Strain along [111] under uniaxial stress as a control on the volume per atom of MgCdGe (half-Heusler)

For MgCdGe (half-Heusler), we search for the strain along [111] under uniaxial stress that yields a volume per atom of 22.10 Å³ within 0.01 Å³, running PBEsol calculations in SIESTA 5.4.2. Only the settings 0, +0.75, +1.5 and +2.25 % enter the calculations, so the answer must come from among them.

At +1.5 %, the first calculation yields 22.01 Å³.

The current result is too low, and stretching a crystal usually gives it more volume. The next run therefore uses +2.25 % and yields 22.10 Å³. With 22.10 Å³ at +2.25 %, the search reaches its target of 22.10 Å³ after two runs.